**Setting the density of Ca3TaBiO7 (I4mm) by pressure**

The density of Ca3TaBiO7 (I4mm) depends on the pressure. Target: 5.63 g/cm³, tolerance 0.01 g/cm³. Each run is a PET-MAD-S 1.6+D3(BJ) calculation in UPET. We can run at 0, 0.5, 1 and 2 GPa and at no other setting.

At 0 GPa, the first calculation gives 5.44 g/cm³. The last result was too low. The next step follows because pressure raises the density. It is 0.5 GPa, which gives 5.49 g/cm³. The last two points, joined by a straight line, hit the target near 1.90 GPa. Next run: 2 GPa. Result: 5.63 g/cm³. This falls within the tolerance, and the search is done.

All runs are listed below in the order they were made.

| pressure (GPa) | density (g/cm³) |
|---|---|
| 0 | 5.44 |
| 0.5 | 5.49 |
| 2 | 5.63 |